This search looks for the biaxial strain in the (10-10) plane giving Si (P6_3/mmc) a volume per atom of 21.34 Å³, with a tolerance of 0.09 Å³. Each run is a WC calculation in SIESTA 5.4.2. Runs can only be done at -3, -1.5, 0, +1.5 and +3 %. Nothing in between is available.

A first calculation at -1.5 % comes out at 19.92 Å³. Current result too low. Physically, stretching a crystal usually gives it more volume. That points towards 0 %, which returns 20.37 Å³. By a linear estimate the target sits at about +3.2 %, so the next run is at the nearest available setting, +3 %. Result: 21.32 Å³. That is within the tolerance of the target, so the search stops here after three runs.